Screening of crystals that contain nitrogen for a prescribed electronic permittivity

This search determines which of 14 crystals that contain nitrogen reaches an electronic permittivity of 3.30 within 0.10. The electronic permittivity is obtained with r2SCAN+D3(BJ) in the unnamed plane-wave code, for one candidate per run. The crystal structures were relaxed beforehand with r2SCAN.

Table: band gap of each candidate, taken from earlier calculations.

| candidate | structure | band gap (eV) |
|---|---|---|
| Si3GeN4O2 | P1 | 4.9 |
| ScAl2GaN4 | Pm | 3.7 |
| InAlN2 | Cm | 1.6 |
| SiGeN2O | P2_1 | 4.5 |
| Y2ScGaN4 | Pm | 2.0 |
| SiGe3N4O2 | P1 | 3.9 |
| TiGe3N4O2 | P1 | 3.3 |
| Ge2N2O | Cmc2_1 | 3.4 |
| Ti2N2O | Cmc2_1 | 2.4 |
| Ti3GeN4O2 | P1 | 2.6 |
| YScAlGaN4 | Pm | 2.2 |
| Si2N2O | Cmc2_1 | 5.6 |
| Si3N4 | P6_3/m | 5.0 |
| TiGeN2O | Cc | 3.0 |

For crystals that contain nitrogen, earlier results indicate that band gap and electronic permittivity mostly move in opposite directions: a larger band gap goes with a lower electronic permittivity. This relation is used to select candidates.

Run 1, TiGe3N4O2: 4.22. The value is too high. SiGeN2O, with its larger band gap of 4.5 eV, is calculated next and yields 3.48. From a linear estimate, the target corresponds to a band gap near 4.8 eV. Si3GeN4O2, with 4.9 eV, is the nearest remaining choice and gives 3.34. The result agrees with the target of 3.30 within the tolerance. This crystal is therefore the one sought, found after three runs.